# AlAgSiS4 (I-4): setting the birefringence with the biaxial strain in the (001) plane

We want to find the biaxial strain in the (001) plane at which AlAgSiS4 (I-4) has a birefringence of -0.009, give or take 0.001. To find it, we run PBEsol calculations in the unnamed plane-wave code. The available settings are limited to -0.5, 0, +0.5 and +1 %.

At 0 %, the first calculation yields -0.002. Too high so far. To see which way the value moves, we make a second run at -0.5 %, which gives 0.005. A straight line through the last two runs reaches the target at about +0.50 %. The nearest setting available is +0.5 %, which gives -0.009. The result is close enough to the target, so we are done after three runs.

To close this part, the table below shows each of the runs in turn, in the order they were made.

```
strain (%)	birefringence, extraordinary less ordinary index
0	-0.002
-0.5	0.005
0.5	-0.009
```